### Finding the pressure that gives AlCo (CsCl type) the wanted density

We look for the pressure that gives AlCo (CsCl type) a density of 6.491 g/cm³, within 0.020 g/cm³. Each run is an r2SCAN calculation in the unnamed code. The available settings are 0, 5, 10 and 15 GPa. No other values can be used.

At 10 GPa, the first run gives 6.638 g/cm³.

The value so far is too high. Since pressure raises the density, we move to 0 GPa. It gives 6.340 g/cm³.

From the last two runs, a straight line points to about 5.1 GPa. We use 5 GPa, the nearest available setting. The result is 6.494 g/cm³.

That meets the target of 6.491 g/cm³. No more runs are needed.